At which biaxial strain in its plane does the maximum atomic spin moment of VSe2 (single layer) reach 0.907 μB, within 0.007 μB? We answer this with PBEsol calculations in GPAW. We can only run the calculations at -1, 0, +1 and +2 %.

The search opens with a run at +2 %, which gives 0.942 μB. The value from the first run, made at the extreme setting, is too high. With only one direction left, we take 0 % next. The result is 0.909 μB. That is within the tolerance, and the search ends after two runs.